The question is this. Which of 10 crystals that contain zinc has a band gap of 0.771 eV, within 0.100 eV? The band gap is calculated for one candidate at a time, with PBE in GPAW. A prior relaxation with r2SCAN provided the crystal structures.

For every candidate, the mean atomic mass is already known. The table lists it.

```
candidate          mean atomic mass (u)
ZnCd2Te3 (Imm2)                  112.17
ZnPbO2 (P4mm)                     76.14
MgZr2ZnO6 (Cm)                    36.81
MgZnS2 (Cm)                       38.45
Zn3HgTe4 (P3m1)                  113.39
ZnGa2Te4 (I-4)                   102.18
HgZnTe2 (R-3m)                   130.29
MgZn3O4 (I-42m)                   35.56
SrZn2Ge2 (I4/mmm)                 72.73
Zn3Se2S (Cmc2_1)                  64.36
```

Earlier results for crystals that contain zinc show a pattern. Those with a higher mean atomic mass mostly have a smaller band gap. This guides the choice of candidates.

The starting candidate is ZnGa2Te4. The value obtained is 1.162 eV. The value is too high. A higher mean atomic mass is called for, so Zn3HgTe4 comes next (113.39 u). The result is 0.420 eV. The last two results define a straight line. It reaches the target at a mean atomic mass of about 108.09 u. Among those left, ZnCd2Te3 is closest, at 112.17 u, and gives 0.800 eV. With this result the target is met. The search ends here.